### Finding the biaxial strain in the (0001) plane at which ZnS (P6_3mc) reaches a target density

The density of ZnS (P6_3mc) should come to 4.052 g/cm³, within 0.006 g/cm³. Calculations in LAMMPS with Stillinger-Weber show at which biaxial strain in the (0001) plane this happens. Runs are possible only at -1.6, -0.8, 0, +0.8 and +1.6 %.

The first try uses 0 % and yields 4.097 g/cm³. Because stretching a crystal usually lowers its density, a value that is too high calls for a step toward +1.6 %. That run yields 4.038 g/cm³. The runs at 0 % and +1.6 % enclose the target. Between them lies +0.8 %, which gives 4.067 g/cm³. The search ends without a match. The target of 4.052 g/cm³ lies between the results for +0.8 % and +1.6 %, two neighbouring settings, yet both miss by more than the tolerance. +1.6 % comes closest and gives 4.038 g/cm³. Linear interpolation puts the target at about +1.21 %.